A crystal with a minimum optical phonon frequency of 54.2 cm⁻¹, within a tolerance of 2.0 cm⁻¹, is sought among 15 crystals of space group P-3m1 that contain lead. Calculations are performed one crystal at a time, with PBEsol in VASP 6.6.1.

The table below lists the volume per atom of the candidates, as determined in earlier calculations.

| candidate | volume per atom (Å³) |
|---|---|
| CaPb2P2 | 26.7 |
| CaPb2Bi2 | 34.7 |
| SrSi2Pb2 | 27.9 |
| Ag2PbS2 | 21.3 |
| ZrPb2O6 | 12.1 |
| BaPb2S3 | 27.8 |
| Mg2PbN2 | 14.4 |
| BaPb2As2 | 31.6 |
| Pd2Pb3 | 23.1 |
| Sn2PbSe3 | 27.0 |
| Sn2PbS3 | 24.4 |
| MgPb2SeS2 | 23.8 |
| SnPb2S3 | 25.0 |
| Sn2PbTe3 | 31.9 |
| CaPb2Sb2 | 33.0 |

In earlier results for crystals of space group P-3m1 that contain lead, the volume per atom and the minimum optical phonon frequency mostly move in opposite directions: a larger volume per atom goes with a lower minimum optical phonon frequency. This trend is used in selecting the next candidate.

1. Starting with Sn2PbSe3, a value of 42.1 cm⁻¹ was obtained.
2. To bring the value up, the next pick had a smaller volume per atom. It was Pd2Pb3, whose volume per atom was 23.1 Å³, and the result was 55.1 cm⁻¹.

The result lies within the tolerance, and the crystal is taken as the one that was looked for.